This search looks for the share of Ni replaced by Pd that gives CoNi3Si8 (Pmmm) a mean nearest-neighbour distance of 2.358 Å, within 0.007 Å. Each run is a calculation with r2SCAN in VASP 6.6.1. Runs were possible at a fixed set of values, namely 0, 33.3, 66.7 and 100 %.

The search begins at 33.3 %, which gives 2.324 Å. The value is too low. One run cannot tell us the direction, so we try 66.7 % next. The result is 2.345 Å.

Following a straight line through the last two points leads to about 87 %. The nearest setting on offer is 100 %, and it yields 2.378 Å. The search stops here with no setting that fits. Neighbouring settings 66.7 % and 100 % give results on either side of 2.358 Å. Neither is within the tolerance. Setting 66.7 % comes closest, with 2.345 Å. Linear interpolation puts the target at around 80 %.

The table that follows sums up the runs, from first to last.

```
share replaced (%),mean nearest-neighbour distance (Å)
33.3,2.324
66.7,2.345
100,2.378
```